The lattice parameter c of KLaSn2O6 (P4/mmm) as a function of pressure, with a search for a target value

For KLaSn2O6 (P4/mmm), I want the pressure that puts the lattice parameter c at 8.07 Å, within 0.01 Å. The runs use r2SCAN in VASP 6.6.1. I can give results for 0, 2.5, 5, 7.5 and 10 GPa only, since these are the settings at which runs are possible.

At 5 GPa, the first result is 8.10 Å.

The last result was too high. Since pressure usually shortens the lattice parameters, the target lies toward 7.5 GPa, and that run gave 8.07 Å. With this, the search is done. The result is within the tolerance, and it took two runs.